## Finding a crystal with a set minimum direct gap among crystals that contain arsenic

Goal: find among 12 crystals that contain arsenic a crystal whose minimum direct gap is 2.40 eV, within 0.07 eV. Each candidate was calculated separately with HSE06 in VASP 6.6.1. The structures used here had been relaxed beforehand with PBEsol. Each candidate's mean atomic mass was available before the search:

| candidate | structure | mean atomic mass (u) |
|---|---|---|
| TaPb2AsO6 | Pmm2 | 76.6 |
| BaLiAs | P-6m2 | 73.1 |
| RhAsTe | P2_13 | 101.8 |
| BAs | wurtzite | 42.9 |
| Al3InSb2As2 | Pmm2 | 73.6 |
| Al2InSbAs2 | Imm2 | 73.4 |
| GaB2As3 | Imm2 | 52.7 |
| Al3Ga2As3P2 | Imm2 | 50.7 |
| AlGa2AsP2 | Cm | 50.5 |
| Ga4InSbAs4 | R3m | 81.5 |
| K3Na3Au6As4 | Cm | 104.2 |
| Al5AsP4 | I-4 | 33.4 |

Earlier results had shown that, for crystals that contain arsenic, the mean atomic mass and minimum direct gap mostly move in opposite directions, a higher mean atomic mass going with a smaller minimum direct gap. This informed the choice.

1. For RhAsTe, the first candidate, the result was 1.35 eV.
2. The value was below the target. We moved to a lower mean atomic mass and took Al2InSbAs2 (73.4 u), which gave 1.40 eV.
3. The result fell short of the target, so we went to BAs, whose mean atomic mass of 42.9 u is lower. It gave 3.02 eV.
4. A linear estimate gave about 54.6 u for the mean atomic mass. The closest candidate left was GaB2As3, with 52.7 u, and it came out at 1.50 eV.
5. The last two results, on a straight line, pointed to a mean atomic mass of about 46.9 u. Among those left, AlGa2AsP2 (50.5 u) was nearest. Its result was 2.36 eV.

It was within the tolerance, so this crystal was the one sought and the search stopped.